The target is a band gap of 3.470 eV for SiPbCl6 (C2), with a tolerance of 0.005 eV. The setting to be varied is the strain along [100] under uniaxial stress. All runs use PBE+D3(BJ) in VASP. Runs are possible at -2.4, -1.2, 0, +1.2 and +2.4 %, and at no other setting.

The first run, at +1.2 %, gives 3.450 eV. So far the value is too low. To learn which way to go, we calculate at +2.4 % as well. This gives 3.472 eV. This lies within the tolerance of the target, so the search ends.